**Setting the biaxial strain in the (110) plane to hit a target density for Ba2TiTaO6 (P4/mmm)**

To find the biaxial strain in the (110) plane that gives Ba2TiTaO6 (P4/mmm) a density of 7.57 g/cm³ (within 0.01 g/cm³), I ran CP2K 2026.2 with PBE at several settings. Keep in mind that the settings are limited to -3, -2, -1 and 0 %.

The starting point was 0 %, which gave 7.28 g/cm³. The value so far is too low. We know that stretching a crystal usually lowers its density. So I tried −1 % next. It gives 7.38 g/cm³. From the last two runs, a linear estimate gives roughly −2.9 %. So I ran −3 %, the nearest setting. That gave 7.57 g/cm³. This lies within the tolerance of the target. The search took three runs.